I searched 12 crystals that contain hafnium for a maximum zone-centre phonon frequency without LO shift of 300.2 cm⁻¹ within 10.0 cm⁻¹. The maximum zone-centre phonon frequency without LO shift of each candidate was computed individually with r2SCAN+rVV10 in VASP. I list below the volume per atom of the candidates, as known from earlier calculations.

```
candidate  structure  volume per atom (Å³)
Hf2Se3S         P3m1                24.448
HfIN            R-3m                20.559
Hf2TeSe2S       P3m1                25.784
HfSeS         P2_1/m                23.899
HfSiTe        P4/nmm                22.125
HfSeS          P-3m1                23.699
ZrHfSeS3        P3m1                23.232
HfSeS           C2/m                23.901
ZrHf2Se6       P-31m                25.357
HfPtSe2S2         Pm                21.963
HfTiS4          P2/m                20.754
HfNCl           R-3m                16.776
```

The choice was guided by earlier results for crystals that contain hafnium, in which a larger volume per atom mostly came with a lower maximum zone-centre phonon frequency without LO shift.

1. I began with HfSeS (P-3m1), which gave 322.3 cm⁻¹.
2. This is too high, so I turned to a crystal with a larger volume per atom: HfSeS (C2/m), whose volume per atom is 23.901 Å³. It gave 314.7 cm⁻¹.
3. The value was too high. Hf2Se3S has a larger volume per atom (24.448 Å³) and gave 306.9 cm⁻¹.

This crystal is the one that was sought, and the search ended after three runs.